**Search over biaxial strain in the (0001) plane for the target density of PtSe2 (CdI2 type)**

The goal is the biaxial strain in the (0001) plane that brings the density of PtSe2 (CdI2 type) to 9.93 g/cm³, with a tolerance of 0.01 g/cm³. The runs use LDA in SIESTA 5.4.2. For this question, the workflow performs runs at -2.25, -1.5, -0.75 and 0 % and at no intermediate setting.

At 0 %, the first calculation yields 9.87 g/cm³. Because stretching a crystal usually lowers its density, a result that is too low points to -0.75 % as the next setting. That run gives 9.90 g/cm³. The last two runs, joined by a straight line, point to roughly -1.50 %. At -1.5 %, the nearest available setting, the result is 9.93 g/cm³. The target of 9.93 g/cm³ is met within the tolerance, so no further run is needed.